**Searching crystals of space group P4/mmm for a target maximum zone-centre phonon frequency without LO shift**

The task is to find a crystal with a maximum zone-centre phonon frequency without LO shift of 849.53 cm⁻¹, within 20.00 cm⁻¹, among 9 crystals of space group P4/mmm. Calculations run one by one with PBEsol in the unnamed plane-wave code.

Known mean nearest-neighbour distances from earlier calculations, listed by candidate:

```
candidate,mean nearest-neighbour distance (Å)
SrZrTi2O6,2.06
LuYAl2O6,1.98
ZrNbPb2O6,2.20
Ta2AlCu,2.75
ZnHgTeS,2.73
SrIn2Ag,3.08
Y2Sc5GaN8,2.21
NbRhIr2,2.73
CuPd2Sn,2.70
```

The search relies on earlier results for crystals of space group P4/mmm. In these, the maximum zone-centre phonon frequency without LO shift is mostly lower where the mean nearest-neighbour distance is larger. NbRhIr2 is calculated first. It gives 206.25 cm⁻¹. Too low. So the next pick has a smaller mean nearest-neighbour distance. SrZrTi2O6, with 2.06 Å, gives 817.94 cm⁻¹. The two latest results on a straight line point to a mean nearest-neighbour distance near 2.03 Å. Of the remaining crystals, LuYAl2O6 is closest, with 1.98 Å. It gives 837.73 cm⁻¹. This crystal fits. The search is complete after three runs.